I have 10 crystals of space group R3m to choose from, and I want one with a density of 4.6 g/cm³ within 0.2 g/cm³. I compute the density for one candidate at a time, with PBEsol in GPAW 26.7.0.

For every candidate I already have the mean atomic mass, given in this table.

| candidate | mean atomic mass (u) |
|---|---|
| TaGe2Sb | 112.0 |
| Li2CdSnPb2 | 109.9 |
| TaGaGeC | 83.8 |
| Cd5Te4S | 110.5 |
| ZrSi2N4 | 29.1 |
| In2SbN | 91.4 |
| RuSnAs2 | 92.4 |
| SrAg4BiAs | 114.7 |
| CaSnO2 | 47.7 |
| TiNbSiC | 45.2 |

Earlier results for crystals of space group R3m indicate that the density tends to be higher when the mean atomic mass is higher, so I chose candidates with this in mind. The first calculation, for In2SbN, gives 6.5 g/cm³. Above target, so the next candidate is CaSnO2, with a lower mean atomic mass of 47.7 u. It gives 4.7 g/cm³. This crystal meets the target of 4.6 g/cm³, and I stopped the search here.